## The share of Sb replaced by As required for a chosen lattice parameter a in Li3Sb (I4/mmm)

The problem is to find the share of Sb replaced by As at which the lattice parameter a of Li3Sb (I4/mmm) reaches 4.32 Å, within 0.02 Å. Calculations with r2SCAN in the unnamed code are used to answer it. Only the settings 0, 33.3, 66.7 and 100 % may be used for runs. Intermediate values are not accessible.

The first run, at 33.3 %, gives 4.55 Å. This value is too high. One run alone cannot show which way to go, so we next calculate at 100 %, with the result 4.32 Å. The result is within the tolerance, so the target of 4.32 Å is met and no further runs are needed.